Progress on finding the biaxial strain in its plane that gives MoTe2 (single layer) the wanted ionisation energy

The question for this part of the work was at what biaxial strain in its plane the ionisation energy of MoTe2 (single layer) comes to 4.772 eV, within 0.010 eV. We answered it with PBE calculations in VASP 6.6.1. Our runs are restricted to -2.4, -1.2, 0, +1.2 and +2.4 %, which means any answer must come from among these points.

The first run, at 0 %, gave 4.877 eV. That was higher than wanted, but one run could not show which way to go, so we probed at -1.2 % as well and found 4.824 eV.

A linear estimate from the latest two points places the target at roughly -2.4 %, and the run at the nearest setting, -2.4 %, returned 4.775 eV. That is close enough to the target of 4.772 eV, and no further runs were needed.